To find a Young's modulus of 228.0 GPa within 5.0 GPa among 14 crystals that contain gallium, we calculated the candidates one at a time with PET-MAD-S 1.6 in UPET 0.3.1. Earlier calculations give the formation energy of each candidate, listed below.

\begin{tabular}{lrr}
\hline
candidate & structure & formation energy (eV/atom) \\
\hline
Ga2InSbP2 & P3m1 & -0.26 \\
Ga3In3AsP5 & P3m1 & -0.40 \\
GaAg6Sn & Pmm2 & 0.02 \\
Zr10AlGaSi6 & P-31m & -0.79 \\
Al2GaAs2P & I-4m2 & -0.59 \\
AlGaIn4P6 & P3m1 & -0.42 \\
Ga2InSb3As2P4 & P1 & 0.00 \\
Ga5SbAs6 & P31m & -0.22 \\
GaCuS2 & P3m1 & -0.63 \\
AlGa4In2AuSb8 & Cm & -0.16 \\
Al2GaSb2N & Cm & -0.28 \\
Ga3In4As7 & C2 & -0.39 \\
AlGa3BiSb3 & Pmm2 & -0.18 \\
AlGaRh2 & Heusler & -0.95 \\
\hline
\end{tabular}

For crystals that contain gallium, earlier results point to a rule: a higher formation energy usually means a lower Young's modulus. That guides the choice of candidates.

A first calculation for AlGaIn4P6 gives a Young's modulus of 90.0 GPa. The result is below the target, so the next candidate should have a lower formation energy. AlGaRh2, with −0.95 eV/atom, comes out at 227.8 GPa. This is the crystal the search was after, found after two runs.